A density of 9.55 g/cm³, within 0.20 g/cm³, is sought among 11 crystals that contain nitrogen. Candidates are calculated one after another with TPSS in VASP. Each candidate's mean atomic mass is known beforehand, as listed below.

| candidate | structure | mean atomic mass (u) |
|---|---|---|
| ZrTaNb2N4 | P3m1 | 64.25 |
| ZrHfN2F2 | P-4m2 | 55.95 |
| Sc2AlInN4 | R3m | 35.97 |
| ZrMoN2 | P-6 | 53.80 |
| ScAlN2 | R-3m | 24.99 |
| Sc5InN6 | P-6m2 | 35.30 |
| AlGa3P2N2 | P3m1 | 40.76 |
| NbMoN | P3m1 | 67.62 |
| VN | WC type | 32.47 |
| TiNbMoN3 | Imm2 | 46.46 |
| InN | NiAs type | 64.41 |

The search was guided by earlier results for crystals that contain nitrogen. In these, the density is mostly higher where the mean atomic mass is higher.

The first candidate is TiNbMoN3. Its density is 7.50 g/cm³. This lies below the target. A higher mean atomic mass is needed. ZrTaNb2N4 has 64.25 u and gives 9.58 g/cm³. The crystal meets the condition. The search took two runs.